Sought: which of 11 crystals with the half-Heusler structure has a maximum zone-centre phonon frequency without LO shift of 234.4 cm⁻¹, within 5.0 cm⁻¹. The maximum zone-centre phonon frequency without LO shift is calculated with PET-OMat-S in UPET, one candidate at a time.

Earlier calculations give the following values of volume per atom for the candidates.

```
candidate  volume per atom (Å³)
HfPdGe                    19.28
HfPtSn                    21.63
InAgAu                    23.10
NiCuPt                    14.79
MnAuSn                    21.50
TiPtGe                    17.90
HfNiGe                    16.66
ScPtSb                    21.74
CoMoSi                    14.21
VFeSb                     16.15
CaMgGe                    26.15
```

Earlier results for crystals with the half-Heusler structure show that those with a larger volume per atom mostly have a lower maximum zone-centre phonon frequency without LO shift. This was used to guide the choice.

First candidate: InAgAu. Result: 123.2 cm⁻¹. The result is too low, so a crystal with a smaller volume per atom is taken next: VFeSb, with 16.15 Å³. It gives 276.1 cm⁻¹. A straight line through the last two points meets the target at a volume per atom of about 18.05 Å³. TiPtGe is taken as nearest, at 17.90 Å³, and gives 234.5 cm⁻¹. This crystal matches the target, so the search is stopped. Total: three runs.